Strain along [010] under uniaxial stress needed for a given transverse strain in Hf4CoCu (C2/m)

Search over strain along [010] under uniaxial stress for Hf4CoCu (C2/m). Target transverse strain: 0.423 % ± 0.040 %. Method MACE-MPA-0, program MACE. The grid of settings is fixed at -1.5, -0.75, +0.75 and +1.5 %, so every run has to use one of these.

At −0.75 % the result is 0.209 %.

Current result: too low. Because a crystal that is stretched in one direction usually shrinks across it, −1.5 % is the setting to try next. The run gives 0.417 %. Close enough to the target of 0.423 %. Search finished.